**Selecting from crystals of space group Pa-3 by longitudinal speed of sound**

The aim was to find, among 13 crystals of space group Pa-3, a crystal with a longitudinal speed of sound of 5.240 km/s within 0.100 km/s. Calculations used MACE-MPA-0 in MACE, one candidate after another.

For each candidate, the volume per atom is known from earlier calculations, as shown in the following table.

```
candidate  volume per atom (Å³)
IrO2                     10.179
AlAs                     21.817
PtSb2                    23.448
PtSe2                    19.975
AlP                      19.312
MoP2                     18.135
RuO2                     10.025
PdSe2                    20.415
TaO2                     11.014
NbO2                     11.237
PtP2                     15.945
SnP2                     21.443
PtAs2                    18.385
```

We guided the choice by a trend seen in earlier results for crystals of space group Pa-3. Those with a larger volume per atom mostly show a lower longitudinal speed of sound.

The first calculation, for PtSe2, gives 3.714 km/s. The value is too low. The next candidate, PtP2, has a smaller volume per atom of 15.945 Å³ and gives 6.033 km/s. A straight line through the last two results puts the target at a volume per atom of about 17.323 Å³. Of the remaining candidates, MoP2 comes nearest (18.135 Å³). It gives 5.335 km/s. This crystal meets the target of 5.240 km/s, and the search ends.